Runs with PBE in the unnamed plane-wave code determine at which share of P replaced by Sb the lattice parameter c of B2PN (P3m1) comes to 5.21 Å, within 0.03 Å. The available settings are limited to 0, 33.3, 66.7 and 100 %.

The first run, at 33.3 %, gives 5.04 Å. The result falls short of the target, but one run cannot show the direction. A second run, at 0 %, yields 4.87 Å. A straight line through the last two runs reaches the target at about 67 %. The nearest available setting, 66.7 %, gives 5.22 Å. The result meets the target of 5.21 Å within tolerance, so the search stops here, after three runs.